# Search among phosphorus-doped crystals that contain selenium for a target substitution energy

Which of 11 phosphorus-doped crystals that contain selenium has a substitution energy of 0.726 eV, within 0.070 eV? The substitution energy is calculated with PBEsol in VASP 6.6.1, one candidate at a time. Earlier calculations provide the change in volume per atom for all candidates, as shown here.

```
candidate    crystal structure                                                               defect  change in volume (%)
SbAs3Te5Se                  P1                                            P-doped, cell of 30 atoms                -2.211
NaInSe2                   R-3m                                            P-doped, cell of 28 atoms                -0.515
GeSn2Te2Se                P3m1                                            P-doped, cell of 24 atoms                -2.881
TiSn3Se4S4                  Cm                                            P-doped, cell of 24 atoms                 3.121
ZnCdSe2                 P6_3mc  P-doped, −1.5% biaxial strain in the (0001) plane, cell of 32 atoms                -0.183
VCu3Se4                  P-43m                                            P-doped, cell of 32 atoms                -0.420
Ba2Bi2Se3O2               C2/m                                            P-doped, cell of 27 atoms                -0.942
Cu2ZnSnSe4                 I-4                                            P-doped, cell of 32 atoms                -1.629
MgCdSeS                    R3m                                            P-doped, cell of 28 atoms                 0.403
Bi2Se                 I4_1/amd                                            P-doped, cell of 24 atoms                -0.860
In2TeSe                   R-3m                                            P-doped, cell of 28 atoms                -1.479
```

Among phosphorus-doped crystals that contain selenium, a larger change in volume per atom has mostly gone with a higher substitution energy in earlier results. The choice of the next candidate relies on this, within phosphorus-doped crystals that contain selenium only. Starting with P-doped MgCdSeS, the calculated substitution energy is 2.661 eV. Too high: the search moves to a smaller change in volume per atom, choosing P-doped GeSn2Te2Se (-2.881 %). The result is 0.634 eV. A straight line through the last two results puts the target at a change in volume per atom of about -2.732 %. P-doped SbAs3Te5Se comes nearest among those left (-2.211 %) and gives 0.727 eV. The search stops here, since this crystal meets the target. Total: three runs.